Setting the transverse strain of IrO2 (rutile) by adjustment of the strain along [001] under uniaxial stress

For IrO2 (rutile), the aim is a transverse strain of 1.100 %, within 0.100 %, and the quantity to be varied is the strain along [001] under uniaxial stress. The calculations were carried out at the PBEsol level in VASP. Calculations are, however, available only at -3, -1.5, +1.5 and +3 %, so the answer must be drawn from these settings alone.

Starting at +3 %, one obtains -0.974 %. -1.5 % is the setting taken next. The reasoning is straightforward: the value is at present too low, and a crystal that is stretched in one direction usually shrinks across it. At -1.5 % the calculation gives 0.560 %. A straight line through the last two runs reaches the target at about -3.1 %. The nearest available setting is -3 %, which gives 1.170 %. This agrees with the target of 1.100 % to within the tolerance, and the search ends after three runs.